Which of 12 crystals of space group I-4 has a density of 3.6 g/cm³ within 0.1 g/cm³? To answer this, candidates were calculated one after another using PBEsol as implemented in GPAW. The following table gives the known mean atomic mass for every candidate.

| candidate | mean atomic mass (u) |
|---|---|
| ZnAg2SiS4 | 55 |
| YGaCu2S4 | 52 |
| CaAl2Se4 | 59 |
| CuAgHgSnS4 | 77 |
| LiGeBO4 | 22 |
| Si2GeSnN4 | 38 |
| CaMgInAgSe4 | 75 |
| Hf5SiN8 | 74 |
| AlPO4 | 20 |
| GaCuHg2Te4 | 131 |
| LiGa2CuTe4 | 90 |
| Ga2CuAuSe4 | 89 |

Earlier results for crystals of space group I-4 show that those with a higher mean atomic mass mostly have a higher density, and this trend was used to guide the choice of candidates.

Starting with Ga2CuAuSe4, the calculated density is 6.5 g/cm³. This is too high, so a crystal with a lower mean atomic mass was chosen next: Si2GeSnN4, with a mean atomic mass of 38 u. It gives 5.0 g/cm³. Since the result is too high, a candidate with a lower mean atomic mass was selected, namely AlPO4 (20 u), which gives 2.2 g/cm³. Joining the last two points by a straight line suggests a mean atomic mass of roughly 29 u. We therefore calculated LiGeBO4 (22 u), the closest of those left, obtaining 3.6 g/cm³. Its value matches the target of 3.6 g/cm³ within the tolerance, so this is the crystal being looked for.